To find the pressure for which the change in volume per atom of Bi (P4/nmm) equals -3.0 % within 0.1 %, we run a series of optB88-vdW calculations in VASP. The choice is restricted to the settings 0.5, 1, 1.5 and 2 GPa, since runs are possible at these values only.

A first calculation at 2 GPa yields -4.0 %.
With the first run already at an end of the range and its value too low, there was just one direction left to go. Moving that way to 1 GPa gave -2.1 %.
A straight line through the last two runs reaches the target at about 1.47 GPa. The nearest available setting is 1.5 GPa, which gives -3.0 %.
Since this lies within the tolerance, no further runs are needed.